**Finding the biaxial strain in the (001) plane at which Nd2V2O7 (Fd-3m) reaches a given density**

Using PBEsol in VASP, we search for the biaxial strain in the (001) plane at which the density of Nd2V2O7 (Fd-3m) lies within 0.020 g/cm³ of 6.247 g/cm³. In this exercise the calculations can be carried out only at the settings -3, -1.5, 0, +1.5 and +3 %, so the answer must be chosen from among these values.

At 0 %, the starting point, the result is 6.469 g/cm³. At this stage the value is too high. It is known that stretching a crystal usually lowers its density, and so the setting +1.5 % should bring the value closer to the target. The run gives 6.365 g/cm³. The straight line through the two latest runs meets the target at about +3.2 %. Taking the nearest available setting, +3 %, we find 6.259 g/cm³. This falls within the tolerance, and with it the search ends after three runs in all.